Target: a mean nearest-neighbour distance of 2.5307 Å for Zn2TeSe (P-4m2), tolerance 0.0010 Å. Variable: biaxial strain in the (100) plane. Calculations: PET-MAD-S 1.6 in UPET 0.3.1. Runs are available only at the following settings: -1, -0.5, 0, +0.5 and +1 %.

A first calculation at 0 % returns 2.5222 Å. Stretching a crystal usually moves its atoms apart. With the value too low, this points to +0.5 % as the next setting. Result: 2.5264 Å. By a linear estimate, the target lies at about +1.01 %. Running at the nearest available setting, +1 %, gives 2.5309 Å. This is within tolerance of the target, and the search ends.